The aim was to find the biaxial strain in the (0001) plane at which Li2BiSbO6 (R3) has a volume per atom of 11.66 Å³, to within 0.03 Å³, using PET-OMAD-S calculations in UPET. Calculations are available only at -1.6, -0.8, 0, +0.8 and +1.6 %, so the answer is limited to these settings.

Starting at 0 %, we obtain 11.93 Å³.

It is known that stretching a crystal usually gives it more volume. As the value so far is too high, the search turned to -1.6 %, where the result was 11.66 Å³.

With this the target of 11.66 Å³ is met within the tolerance, and the search is complete.